At what thickness of a film with (110) faces does HgTe (zinc blende) reach a band gap of 0.75 eV, to within 0.02 eV? I run PBEsol calculations in VASP to answer that. The available runs cover 7, 9.3, 11.6 and 14 Å, with nothing in between.

My first run is at 9.3 Å. It gives 0.62 eV. That is too low, and one run does not tell me which way to go, so I make a second run at 7 Å. It gives 0.74 eV. That is within the tolerance, and the search stops here.